At which biaxial strain in the (010) plane does the volume per atom of VWO4 (P2_1/c) reach 10.94 Å³, within 0.01 Å³? We answer this with PBE calculations in VASP. We can only run the calculations at -1.6, -0.8, 0, +0.8 and +1.6 %.

First setting: 0 %. Result: 11.02 Å³. The current value is too high. From physics, stretching a crystal usually gives it more volume. That points us to −1.6 %, and the run gives 10.87 Å³. Following a straight line through the two latest results, the target should lie near −0.85 %. The run at −0.8 %, the nearest setting, gives 10.95 Å³. This is within the tolerance, so the search ends here.

Here is every run from the steps above, listed in the order we made them.

```
strain (%)  volume per atom (Å³)
0                          11.02
−1.6                       10.87
−0.8                       10.95
```